Target for this series: a density of 4.17 g/cm³ for AlGaPN (R3m), within 0.01 g/cm³, by adjusting the pressure. Calculations are done with r2SCAN in VASP. No settings other than 0, 2.5, 5 and 10 GPa could be computed in this series.

A first calculation was made at 0 GPa. It gave 3.89 g/cm³. The present result is too low, and because pressure raises the density, the appropriate side of the range is clear. The next run, at 2.5 GPa, returned 3.97 g/cm³. A linear estimate from the last two results places the target near 8.7 GPa. The run at 10 GPa, the closest setting available, gave 4.18 g/cm³. This result falls within the accepted tolerance around the target of 4.17 g/cm³. No further setting was tested.

A complete record of the runs, arranged in the order in which they were performed, is given below.

| pressure (GPa) | density (g/cm³) |
|---|---|
| 0 | 3.89 |
| 2.5 | 3.97 |
| 10 | 4.18 |